For Na4B2O5 (C2/c), the biaxial strain in the (100) plane was sought at which the band gap equalled 4.14 eV to within 0.02 eV. The band gap was calculated with r2SCAN using VASP 6.6.1. These calculations were performed on structures relaxed in advance with PBE. The calculations were restricted to -1, 0, +1 and +2 %, and no other settings were available.

The first run, at −1 %, gave 4.37 eV. Because the opening run sat at an extreme of the range and its result exceeded the target, the search continued from the one side left open. Setting +1 % was tried next and yielded 4.20 eV.

From a linear estimate based on the last two runs, the target was expected at about +1.7 %. The next run, at +2 %, gave 4.11 eV. The search therefore found no suitable setting. Of the two neighbouring settings +1 % and +2 %, whose results lay on either side of the target of 4.14 eV, +2 % was closer, with 4.11 eV. Linear interpolation gave an estimate of about +1.7 %.